The question is which shear strain between [001] and [110] gives Li4Br3Cl (Pm-3m) a band gap of 6.02 eV, within 0.01 eV. Runs at several settings with r2SCAN in GPAW 26.7.0 answer it. For reference, the available settings are 0, +1.12, +2.25 and +3.38 %, and no others.

The search starts at 0 %, with a result of 6.13 eV. A value above the target at the outermost setting leaves settings on one side only. The next, +1.12 %, yields 6.09 eV.

A linear estimate based on the two most recent runs points to about +3.1 %. Running at the nearest setting, +3.38 %, gives 6.01 eV. This lies within the tolerance, so the search ends after three runs.

Each run mentioned above is listed here, from first to last.

\begin{tabular}{lr}
\hline
strain (\%) & band gap (eV) \\
\hline
0 & 6.13 \\
1.12 & 6.09 \\
3.38 & 6.01 \\
\hline
\end{tabular}